## Target formation energy within crystals of three elements

Target: a formation energy of −1.46 eV/atom, within 0.07 eV/atom, among 11 crystals of three elements. Calculations run one candidate at a time, with PBE+U in VASP. Known mean atomic mass of each candidate:

| candidate | mean atomic mass (u) |
|---|---|
| Gd3AlNi8 (P6_3/mmc) | 80.69 |
| Mn4B6O15 (P1) | 20.98 |
| Zn3Co2O5 (P-1) | 39.40 |
| Co2Bi3O7 (Cmc2_1) | 71.40 |
| NaFeO2 (P4_12_12) | 27.71 |
| Mn11NiO16 (P2) | 32.82 |
| Gd2Ru12As7 (P-3) | 97.70 |
| Nd3Eu2Hg3 (P6_3/mcm) | 167.30 |
| Gd3Pt4Ge4 (I-43m) | 140.24 |
| Eu2ReMo3 (P6_3/mmc) | 129.66 |
| Li2Fe2O3 (P4_32_12) | 24.80 |

For crystals of three elements, earlier calculations found a higher formation energy mostly where the mean atomic mass is higher. The next candidate is picked on that basis. Starting with Mn11NiO16: −1.98 eV/atom. To raise the result, the next crystal has a higher mean atomic mass: Co2Bi3O7, at 71.40 u. Its calculation gives −1.43 eV/atom. Found after two runs: this crystal is within the tolerance of the target value.